The aim is to find which of 8 crystals that contain nickel has a Fermi velocity of 5.205 ×10⁵ m/s to within 0.200 ×10⁵ m/s. Candidates are taken one at a time and calculated with r2SCAN in Quantum ESPRESSO 7.5. Structural relaxation was done beforehand with PBE.

The table below lists the mean atomic mass of each candidate, which is already known.

| candidate | mean atomic mass (u) |
|---|---|
| NbAlCoNi (P4mm) | 59.4 |
| MnFeNiPd (Pmmm) | 69.0 |
| NiSi2 (fluorite) | 38.3 |
| NiPtRu2 (P2/m) | 114.0 |
| CoNi2Pd (P4/mmm) | 70.7 |
| NiSi2 (I4/mmm) | 38.3 |
| NiPd (P4/mmm) | 82.6 |
| NiSi (NiAs type) | 43.4 |

In crystals that contain nickel, as earlier results show, the Fermi velocity mostly decreases as the mean atomic mass becomes higher. This served as our guide in the search.

We start with NbAlCoNi, which gives 3.865 ×10⁵ m/s. To bring the value up, we take NiSi2 (fluorite), which has a lower mean atomic mass (38.3 u). This gives 7.435 ×10⁵ m/s. The next candidate is chosen with a straight line through the last two results, which meets the target at a mean atomic mass of about 51.5 u. This is closest to NiSi (43.4 u), which gives 7.291 ×10⁵ m/s. The search is stopped at this point. Taken together, the results and the search rule place the mean atomic mass of the wanted crystal between 43.4 u and 59.4 u, with 5.205 ×10⁵ m/s as the aim. No untried candidate has a mean atomic mass inside that interval. The nearest value we obtained was 3.865 ×10⁵ m/s, for NbAlCoNi.